**Isotropic strain as a control parameter for the volume per atom of GaAs (rock salt)**

For GaAs (rock salt), we look for the isotropic strain that gives a volume per atom of 20.6 Å³, accepting a deviation of 0.3 Å³. The runs are done with the unnamed code at the r2SCAN level. For this question, only the settings -3.98, 0, +1.16, +1.59, +2.67 and +5.47 % are open to us in the runs.

The first run, at 0 %, gives 18.9 Å³. Known from physics: a stretched lattice has more volume per atom. With the current value too low, the search moves to +1.59 % and obtains 19.8 Å³.

A straight line through the two latest points gives about +3.00 %. We run the nearest available setting, +2.67 %, and get 20.5 Å³. That is close enough to the target, and no further run is needed.